Which of 11 point defects in crystals that contain bismuth has a change in volume per atom of -0.796 %, within 0.070 %? I calculated the change in volume per atom for one candidate at a time, using r2SCAN+D3(BJ) in VASP.

Earlier calculations already give the distance to the site's neighbours of every candidate. They are listed below.

| candidate | crystal structure | defect | mean distance to neighbours (Å) |
|---|---|---|---|
| BiSbTe3 | P3m1 | 3.7% As | 3.058 |
| Bi2Sb4Te9 | Cm | Br-doped, cell of 30 atoms | 3.260 |
| BiSbTe2S | R3m | Cd-doped, cell of 35 atoms | 2.908 |
| AgBiSCl2 | Cmcm | Zr-doped, cell of 30 atoms | 2.712 |
| Bi2Te2S | R-3m | Sb-doped, cell of 35 atoms | 2.982 |
| BiBr3 | C2/m | Si-doped, cell of 32 atoms | 2.574 |
| BiSeI | Pnma | Te-doped, cell of 24 atoms | 3.124 |
| BiSb3Te3Se3 | R3m | P-doped, cell of 30 atoms | 2.617 |
| Bi2Sb2Te5Se | Cm | Sn-doped, cell of 30 atoms | 3.101 |
| BiSbSe3 | Pnma | 25% Sn | 3.027 |
| BiS2 | C2/m | Pb-doped, cell of 36 atoms | 2.911 |

For point defects in crystals that contain bismuth, earlier results show a larger change in volume per atom mostly in those with a larger distance to the site's neighbours. The search follows this.

1. Pb-doped BiS2 comes first. The calculation gives -0.184 %.
2. Too high. I moved to a smaller distance to the site's neighbours with P-doped BiSb3Te3Se3 (2.617 Å), which gives -2.034 %.
3. That is too low, so the next candidate has a larger distance to the site's neighbours: Cd-doped BiSbTe2S, at 2.908 Å. It gives -1.057 %.

After three runs, I have stopped the search with nothing found. The results and the search rule put the distance to the site's neighbours of the wanted crystal between 2.908 Å and 2.911 Å, with -0.796 % as the aim, but no candidate left untried lies in that interval. The closest was Cd-doped BiSbTe2S, with -1.057 %.